### Selecting from crystals that contain oxygen a crystal of given maximum zone-centre phonon frequency without LO shift

Which of 12 crystals that contain oxygen has a maximum zone-centre phonon frequency without LO shift of 957 cm⁻¹, within 20 cm⁻¹? Calculations with AM05 in VASP 6.6.1 answer this, one candidate at a time. Earlier calculations provide the mean nearest-neighbour distance for every candidate, as collected below.

| candidate | mean nearest-neighbour distance (Å) |
|---|---|
| CsLiCrO4 (F-43m) | 1.9420 |
| ZrHfO4 (P-4m2) | 2.0629 |
| Ca2TiSnO6 (P4/mmm) | 2.0976 |
| Ca2SiO4 (I4/mmm) | 1.9379 |
| CaZrO3 (P4mm) | 2.0838 |
| LaGaO3 (R-3c) | 2.0607 |
| MgO2 (Pa-3) | 1.6847 |
| BeO (P4_2/mnm) | 1.6197 |
| HfSiO4 (Cmmm) | 1.8483 |
| Be4Te3O (P-43m) | 2.0303 |
| ZrSiO4 (F-43m) | 1.6825 |
| HfGeO4 (I-4m2) | 1.9398 |

Earlier results for crystals that contain oxygen show that those with a larger mean nearest-neighbour distance mostly have a lower maximum zone-centre phonon frequency without LO shift. This guides the choice among the candidates.

The first candidate is LaGaO3, whose maximum zone-centre phonon frequency without LO shift comes out as 692 cm⁻¹. As the last result is too low, we move to HfSiO4, whose mean nearest-neighbour distance is smaller at 1.8483 Å, and obtain 851 cm⁻¹. Joining the last two results by a straight line suggests a mean nearest-neighbour distance of about 1.7067 Å for the target. Among the crystals not yet calculated, MgO2, with 1.6847 Å, lies nearest, and its result is 914 cm⁻¹. This is too low, so a crystal with a smaller mean nearest-neighbour distance comes next: BeO, whose mean nearest-neighbour distance is 1.6197 Å. It gives 966 cm⁻¹. The value lies within the tolerance, so this is the crystal the search was meant to find.